# Na3PS4 (I-43m): minimum direct gap controlled by thickness of a film with (001) faces

The minimum direct gap of Na3PS4 (I-43m) is to be brought to 2.463 eV, within 0.020 eV, by varying the thickness of a film with (001) faces. Each run is a PBEsol calculation in GPAW 26.7.0. Only the settings 6.9, 10.4, 13.8 and 17.3 Å are available for runs.

A first run at 13.8 Å yields 2.379 eV. This is too low, and one run does not show which way to go. A second run at 6.9 Å gives 2.695 eV.

The target lies between the results at 6.9 Å and 13.8 Å, so the next run is at 10.4 Å. It gives 2.475 eV. That is within the tolerance. The search stops here, after three runs.